## Which of the crystals of space group I4/mcm has the wanted maximum zone-centre phonon frequency without LO shift

Target: a maximum zone-centre phonon frequency without LO shift of 225.06 cm⁻¹, within 10.00 cm⁻¹. Candidates: 13 crystals of space group I4/mcm. Each is calculated in turn with PET-MAD-S 1.6 in UPET. Each candidate's mean nearest-neighbour distance is already known from earlier calculations, as listed below.

| candidate | mean nearest-neighbour distance (Å) |
|---|---|
| GaHgTe2 | 2.8306 |
| ZnPbS2 | 2.5655 |
| KClF4 | 1.9786 |
| ZnPbTe2 | 2.8755 |
| NaN3 | 1.6991 |
| KInTe2 | 3.0478 |
| Th2Ge | 3.1019 |
| Al5Cu | 2.5628 |
| Th2Si | 3.0522 |
| Th2Ga | 3.0800 |
| Th2Sn | 3.1818 |
| Cd2Au | 2.8409 |
| Hf2Rh | 2.7730 |

For crystals of space group I4/mcm, earlier results link a larger mean nearest-neighbour distance to a lower maximum zone-centre phonon frequency without LO shift in most cases, which helps pick the next candidate.

First: Al5Cu. Result: 382.97 cm⁻¹.

That is too high, so the next candidate has a larger mean nearest-neighbour distance: Hf2Rh, at 2.7730 Å. It gives 221.74 cm⁻¹.

The search ends at Hf2Rh: 221.74 cm⁻¹, after two runs.